Tuning the minimum direct gap of WMoO4 (P-6m2) through the biaxial strain in the (0001) plane

Our question concerns WMoO4 (P-6m2): what biaxial strain in the (0001) plane brings its minimum direct gap to 1.35 eV, give or take 0.01 eV? To find out, we run PBEsol calculations in FLEUR. The crystal structures used here had been relaxed beforehand with PBE+D3(BJ). The set of possible settings is fixed: runs can be made at -3, -2, -1 and 0 %, but not at any other value.

The first calculation, at -2 %, yields 1.42 eV. This is too high, and from a single run we cannot tell which way to go, so we make a second run at -1 %. It gives 1.35 eV. This result is within the tolerance, which completes the search.